Which of 12 crystals that contain selenium has a Debye temperature of 230.9 K, within 7.0 K? Candidates are calculated one after another with SevenNet-l3i5 in SevenNet 0.13.0.

Each candidate is listed below together with its known mean atomic mass.

| candidate | structure | mean atomic mass (u) |
|---|---|---|
| CdHg4Te4Se | I-4 | 150 |
| LaSeO | Cmce | 78 |
| Mg2TeSe | P4/mmm | 64 |
| LaFeSe3 | cubic perovskite | 86 |
| CoAuSe4 | P2_1/c | 95 |
| ZnCd2Se3 | I-4m2 | 88 |
| Mg6Te4SeS | P3 | 64 |
| Sc4Se2SO3 | C2 | 42 |
| Hg4SeS3 | C2/m | 122 |
| WSe3O12 | R-3 | 38 |
| Pt4SeS3 | Pm-3m | 119 |
| Na3CaLaSe4 | P-43m | 63 |

In choosing among the candidates, use is made of the observation that, for crystals that contain selenium, a higher mean atomic mass mostly goes with a lower Debye temperature. The search starts with Hg4SeS3, for which 152.6 K is obtained. The result is too low. CoAuSe4, whose mean atomic mass is lower at 95 u, follows and gives 184.0 K. The linear estimate based on the last two results is a mean atomic mass of 55 u. Na3CaLaSe4, with 63 u, is the closest candidate left, and 187.9 K is obtained. Since the value is too low, Sc4Se2SO3 is calculated next for its lower mean atomic mass of 42 u. The result is 339.2 K. The search is recorded as unsuccessful after four runs. The mean atomic mass of the wanted crystal should lie between 42 u and 63 u, as inferred from the results and the rule that guided the search. Among the untried candidates, none has a mean atomic mass in that range. Of the computed crystals, Na3CaLaSe4 came closest, at 187.9 K.